Finding the pressure at which NbMoN2 (P-6m2) reaches a given lattice parameter c

In this exercise, the pressure is varied until the lattice parameter c of NbMoN2 (P-6m2) equals 11.207 Å within 0.003 Å. The values are calculated with PBEsol using VASP 6.6.1. The admissible settings for a run are 0, 2.5, 5, 7.5 and 10 GPa. No other values can be treated.

We begin at 0 GPa, which yields 11.224 Å. We know from physics that pressure usually shortens the lattice parameters. With the present value too high, the appropriate next setting is 2.5 GPa, and the calculation there gives 11.206 Å. The result is within the tolerance, so the target of 11.207 Å is met and no further runs are needed. If the value is taken to vary linearly between the runs, the target of 11.207 Å itself corresponds to about 2.36 GPa.